**The biaxial strain in the (0001) plane at which WMoS4 (P-3m1) reaches the volume per atom I was after**

At which biaxial strain in the (0001) plane does the volume per atom of WMoS4 (P-3m1) come to 18.209 Å³, within 0.020 Å³? I tried to answer this with r2SCAN+D3(BJ)+SOC calculations in the unnamed code. I could only run the calculations at -0.5, 0, +0.5 and +1 %, so the answer has to come from those settings.

The first calculation, at 0 %, comes out at 17.925 Å³. So far the value was too low. It is well established that stretching a crystal usually gives it more volume, so the next setting to try was +0.5 %, and it gave 18.072 Å³. A straight line through the last two runs reaches the target at about +0.97 %. The nearest setting available is +1 %, and it gives 18.219 Å³. That is close enough to the target of 18.209 Å³, so the search ends after three runs.